I want the density of Ga4AsP3 (Amm2) to come to 2.68 g/cm³, within 0.08 g/cm³, and I search for the share of Ga replaced by Al that achieves this with PET-OMat-S calculations in UPET 0.3.1. Runs are available at 0, 25, 50, 75 and 100 % and at no other setting.

I begin with 0 %, which yields 4.30 g/cm³.

My first run already used a setting at one end of the range, and its value came out too high. That leaves only settings on one side, so I try 25 % next. It gives 3.89 g/cm³.

I fit a straight line to the last two runs and read off about 99 %. The run at 100 %, the nearest available setting, gives 2.66 g/cm³.

That is close enough to 2.68 g/cm³, and the search ends.